The question is at which pressure the volume per atom of CdSe (wurtzite) reaches 25.2 Å³, within 0.2 Å³. This can be answered with calculations using PBEsol in VASP. Only the following settings can be run: 0, 2, 4, 6 and 8 GPa.

At 2 GPa the result is 27.3 Å³. Here it helps to recall that pressure lowers the volume per atom. The value is currently too high, so the next run uses 6 GPa and gives 25.8 Å³. Drawing a straight line through the last two points puts the target near 7.6 GPa. I used 8 GPa, the closest available setting, and got 25.1 Å³. This result is close enough to 25.2 Å³, and the search ends after three runs.